Among crystals that contain sulfur, a crystal with the wanted minimum direct gap

Goal: find, among 10 crystals that contain sulfur, a crystal whose minimum direct gap is 1.40 eV give or take 0.04 eV. Method: GFN1-xTB, code: tblite, one crystal per run.

We have the mean atomic mass for all candidates in hand. Here it is.

| candidate | structure | mean atomic mass (u) |
|---|---|---|
| WMoSe2S2 | R3m | 83.6 |
| ZrMoS5 | I4mm | 49.6 |
| HfW3S8 | P-6m2 | 82.2 |
| ZrSeS | Cm | 67.4 |
| WMo3TeS7 | P3m1 | 68.6 |
| ZrMoS5 | Pm | 49.6 |
| W2Se3S | Pmn2_1 | 106.1 |
| W3MoSe5S3 | P3m1 | 94.9 |
| Zr3HfS8 | P-4m2 | 59.1 |
| W3MoS8 | P-6m2 | 75.3 |

Among crystals that contain sulfur, a higher mean atomic mass mostly goes with a larger minimum direct gap, according to earlier results. This tells us where to look first. First up is Zr3HfS8, with a result of 0.69 eV. That is too low, so next we take a crystal with a higher mean atomic mass: W3MoSe5S3, whose mean atomic mass is 94.9 u. It gives 0.86 eV. Since we fell short, we look for a higher mean atomic mass. W2Se3S, at 106.1 u, gives 1.60 eV. This search ended without a match. Going by the results so far and the rule that guided the search, the crystal we want should have a mean atomic mass between 94.9 u and 106.1 u, but none of the candidates we have not yet tried falls in that range. The closest we came was W2Se3S, at 1.60 eV.